Finding the strain along [100] under uniaxial stress at which HfNb5N6 (C2/m) has a desired transverse strain

Using SevenNet with SevenNet-0, we searched for the strain along [100] under uniaxial stress that brought the transverse strain of HfNb5N6 (C2/m) to 0.597 %, within a tolerance of 0.060 %. Only the settings -1.5, -0.75, +0.75 and +1.5 % were available for the calculations.

A first calculation was performed at -0.75 % and yielded 0.286 %. Because a crystal that is stretched in one direction usually shrinks across it and the last result was too low, the search proceeded to -1.5 %. This run gave 0.569 %. This met the target of 0.597 % within the tolerance, completing the search after two runs.